This section asks what strain along [11-20] under uniaxial stress brings the transverse strain of WMo3N4 (P-6m2) to 0.201 %. A tolerance of 0.040 % applies, and the calculations use HSE06 in the unnamed code. The accessible settings are limited to -1.6, -0.8, +0.8 and +1.6 %.

A first run at +1.6 % gives -0.359 %.

Because a crystal that is stretched in one direction usually shrinks across it, the search can respond to a value that is too low in a definite way. It continues with -0.8 %. That run gives 0.180 %. The target of 0.201 % is thus met within the tolerance. The search ends after two runs.